# Matching a wanted band gap within a set of crystals that contain phosphorus

Which of 12 crystals that contain phosphorus has a band gap of 0.78 eV, within 0.04 eV? We calculate the band gap for one candidate at a time, with WC in SIESTA 5.4.2. We did not relax the structures again. They had been relaxed with r2SCAN before.

The known values of the mean atomic mass are these:

| candidate | structure | mean atomic mass (u) |
|---|---|---|
| In3As2P | Imm2 | 87.5 |
| AlGaIn2P4 | R3m | 56.3 |
| Al2In2AsP3 | R3m | 56.4 |
| In5Sb2AsP2 | R3m | 95.4 |
| GaSiP | R3m | 42.9 |
| Ga2BP3 | I-4m2 | 40.5 |
| ZnIn4P4S | R3m | 68.1 |
| CaLaPO | R-3m | 56.5 |
| TlSiP | R3m | 87.8 |
| Sr3P4 | Fdd2 | 55.3 |
| Al2In4PN5 | P3m1 | 51.2 |
| Ca3Ag3SbP2 | P-62m | 69.7 |

We choose the next candidate with a rule from earlier results. For crystals that contain phosphorus, the band gap is mostly smaller when the mean atomic mass is higher.

The search begins with AlGaIn2P4, which gives 0.96 eV.

Too high. We need a higher mean atomic mass, so we take Al2In2AsP3 (56.4 u). It gives 0.79 eV.

So this is the crystal we were looking for.